### Picking a candidate from crystals of two elements by minimum direct gap

This memo tracks a search through 17 crystals of two elements for a minimum direct gap of 3.3 eV, within 0.3 eV. Each candidate is run separately with PBE0 in VASP. Before these calculations, the structures were relaxed with a different method, PBEsol.

The mean atomic mass of each candidate is already known and is listed below.

| candidate | mean atomic mass (u) |
|---|---|
| BP (zinc blende) | 21 |
| InF3 (ReO3 type) | 43 |
| HfO2 (P2_1/c) | 70 |
| InP (wurtzite) | 73 |
| CuI (wurtzite) | 95 |
| MnF2 (P4_2/mnm) | 31 |
| InSb (wurtzite) | 118 |
| SiO2 (fluorite) | 20 |
| Al2O3 (P-3m1) | 20 |
| LiBr (rock salt) | 43 |
| SiO2 (Fddd) | 20 |
| YF3 (ReO3 type) | 36 |
| InN (NiAs type) | 64 |
| InAs (wurtzite) | 95 |
| HgTe (wurtzite) | 164 |
| Hf3N4 (Fd-3m) | 84 |
| Na3Bi (P6_3/mmc) | 69 |

Within crystals of two elements, the minimum direct gap is mostly smaller when the mean atomic mass is higher, based on earlier results. We lean on that here.

The first candidate is SiO2 (fluorite), and its minimum direct gap comes out at 4.3 eV. The result is above target, so a higher mean atomic mass is called for. YF3 has 36 u and comes out at 10.5 eV. YF3 moved us further from the target, contrary to the rule of thumb. So mean atomic mass alone does not decide it, and we continue. Since the value is too high, we try InSb, which has a higher mean atomic mass of 118 u. Result: 1.0 eV. That is too low, so we move to a crystal with a lower mean atomic mass: CuI, at 95 u. It gives 3.4 eV. This is the crystal we were looking for, so the search stops after four runs.